# A screen of crystals that contain magnesium for a chosen maximum zone-centre phonon frequency without LO shift

We screened 10 crystals that contain magnesium for a maximum zone-centre phonon frequency without LO shift of 349 cm⁻¹, within 5 cm⁻¹, by calculating one candidate at a time with r2SCAN in VASP. The mean nearest-neighbour distance of each candidate, known from earlier calculations, is listed below.

\begin{tabular}{lr}
\hline
candidate & mean nearest-neighbour distance (Å) \\
\hline
MgSnN2 (P3m1) & 2.0466 \\
MgAuSb (half-Heusler) & 2.8027 \\
CaMg2AsP (P3m1) & 2.6886 \\
Mg6Te5Se (Cmmm) & 2.8692 \\
Mg3Sb2 (P-3m1) & 2.8793 \\
SrMg2AsP (P3m1) & 2.7357 \\
BaMg2AsP (P3m1) & 2.7762 \\
Ca2MgTe3 (P-3m1) & 3.0931 \\
Rb2Mg2SbP (P4mm) & 3.0350 \\
Mg2TeS (P3m1) & 2.5370 \\
\hline
\end{tabular}

The selection relied on a trend observed earlier for crystals that contain magnesium: where the mean nearest-neighbour distance was larger, the maximum zone-centre phonon frequency without LO shift was mostly lower. For BaMg2AsP, calculated first, the maximum zone-centre phonon frequency without LO shift came out as 304 cm⁻¹. As the result was too low, CaMg2AsP followed, with a smaller mean nearest-neighbour distance of 2.6886 Å. It gave 312 cm⁻¹. This result was too low, so a crystal with a smaller mean nearest-neighbour distance was taken next: Mg2TeS, with 2.5370 Å, gave 350 cm⁻¹. This crystal was accordingly the one sought, and no further candidates were examined after three runs.